The task is to find the pressure at which the mean nearest-neighbour distance of ScAlO3 (R3c) reaches 1.8906 Å, within 0.0010 Å. This is answered by calculations with PBEsol in VASP 6.6.1. Runs are possible at 0, 2.5, 5 and 7.5 GPa, and at no intermediate or other setting.

At 5 GPa, the first calculation yields 1.8982 Å.

The current value is too high. It is known that pressure usually brings the atoms closer together, so the search continues with 7.5 GPa, which yields 1.8913 Å.

The result agrees with the target of 1.8906 Å within the tolerance, so the search is complete after two runs.